Thickness of a film with (10-10) faces as a control parameter for the electron affinity of MgTe (wurtzite)

This section describes a search for the thickness of a film with (10-10) faces that brings the electron affinity of MgTe (wurtzite) to 2.966 eV, with a tolerance of 0.005 eV. All runs use r2SCAN in GPAW 26.7.0. No setting other than 4, 7.9, 11.9 and 15.8 Å can be used in a run.

Starting at 15.8 Å, the first result is 2.998 eV.

With the first run made at a limit of the range and its value too high, settings on only one side are left for consideration. 7.9 Å is selected next. The result is 2.965 eV.

The target is thereby met within the tolerance, so no further runs are made.